At which pressure does the mean nearest-neighbour distance of Ca3Ga (Fm-3m) reach 3.275 Å, within 0.009 Å? PBEsol calculations in Quantum ESPRESSO are used to find out. Only 0, 2, 4 and 6 GPa can be used as settings for the runs.

At 0 GPa, the first calculation yields 3.355 Å. The current value is too high. It is known that pressure usually brings the atoms closer together. Accordingly, 4 GPa comes next and yields 3.221 Å. By a linear estimate, the target lies at about 2.4 GPa. The next run uses 2 GPa, the nearest available, and gives 3.280 Å. This is within the tolerance, so the search ends after three runs.

The table gives every run in the order of execution.

```
pressure (GPa)	mean nearest-neighbour distance (Å)
0	3.355
4	3.221
2	3.280
```